At which biaxial strain in the (0001) plane does the density of GaIn5P6 (P3m1) reach 4.39 g/cm³, within 0.01 g/cm³? Calculations with GFN1-xTB in tblite 0.8.0 answer this. Only the values -2, -1, 0, +1 and +2 % can be sampled in the calculations.

The starting point is 0 %. It gives 4.45 g/cm³. The value is too high at this point. We moved to +1 %, since stretching a crystal usually lowers its density. The new value is 4.39 g/cm³. This is within the tolerance of the target. The search ends here.